The aim is to find the biaxial strain in the (100) plane that gives VPt2 (Immm) a volume per atom of 14.653 Å³, to within 0.050 Å³. We run calculations with PBE in ABINIT to find it. The runs are limited to -1.2, 0, +1.2 and +2.4 %.

The first result, at 0 %, is 14.750 Å³. The result was too high, so the setting had to change. From physics, stretching a crystal usually gives it more volume. This points to -1.2 %, which gave 14.524 Å³. The search ends without a match. The target is 14.653 Å³. The results for -1.2 % and 0 % lie on either side of it, but neither is close enough. The best is 0 %, which gave 14.750 Å³. Linear interpolation puts the target at about -0.5 %.